Biaxial strain in its plane as a handle on the density of states near the Fermi level of Ca2FeClO3 (single layer)

We look for the biaxial strain in its plane that gives Ca2FeClO3 (single layer) a density of states near the Fermi level of 0.31 states/eV per atom, within 0.01 states/eV per atom, using PBE calculations in GPAW. You may choose from -2, -1, 0 and +1 %, and no other settings are possible.

Starting at 0 %, the result is 0.35 states/eV per atom.

With the result above the target and only one run done, the direction is unclear. A run at +1 % gives 0.31 states/eV per atom.

This result lies within the tolerance, and the search ends here.